### Matching a wanted ionisation energy among films that contain rubidium

This section looks for one among 12 films that contain rubidium with an ionisation energy of 6.34 eV, within 0.10 eV. Candidates are calculated one at a time with PBEsol in Quantum ESPRESSO 7.5.

The table below lists the band gap of each candidate. These values come from earlier calculations.

| candidate | crystal structure | film | band gap (eV) |
|---|---|---|---|
| RbGeCl3(100) | P2_1/m | 21.9 Å | 3.64 |
| RbKZn2P2(11-20) | – | 8 Å, Rb at the surface | 1.31 |
| Rb2CaH4(001) | – | 15 Å, H at the surface | 3.01 |
| Rb2Se(111) | antifluorite | 18.4 Å | 1.79 |
| RbCl(001) | rock salt | 6.5 Å | 4.81 |
| CsRbSnF6(11-20) | P3m1 | 9.3 Å | 5.07 |
| Rb2LiRhCl6(10-10) | P-3m1 | 17.9 Å | 1.63 |
| RbI(001) | – | 8 Å, Rb at the surface | 3.81 |
| Rb2KI3(001) | – | 10 Å, Rb at the surface | 3.97 |
| RbBa2PCl2(11-20) | P-6m2 | 4.5 Å | 1.16 |
| RbKH2(001) | – | 11 Å, Rb at the surface | 2.52 |
| Rb2S3(100) | Cmc2_1 | 7.4 Å | 1.64 |

The choice is guided by earlier results. For films that contain rubidium, those with a larger band gap mostly show a higher ionisation energy.

1. The first candidate is RbBa2PCl2(11-20). Its ionisation energy comes out as 3.06 eV.
2. This is too low. So the next candidate should have a larger band gap. It is Rb2KI3(001), with a band gap of 3.97 eV. It gives 5.46 eV.
3. A straight line through the last two results puts the target at a band gap of about 5.00 eV. Of the candidates left, CsRbSnF6(11-20) comes nearest, at 5.07 eV. It gives 8.16 eV.
4. Since this is too high, RbCl(001) is chosen next. Its band gap, 4.81 eV, is smaller. It gives 6.04 eV.

The wanted band gap lies between 4.81 eV and 5.07 eV, judging by the results and the rule that guided the search. No untried candidate falls in this range. The search therefore ends here, after four runs. The closest value was 6.04 eV, for RbCl(001).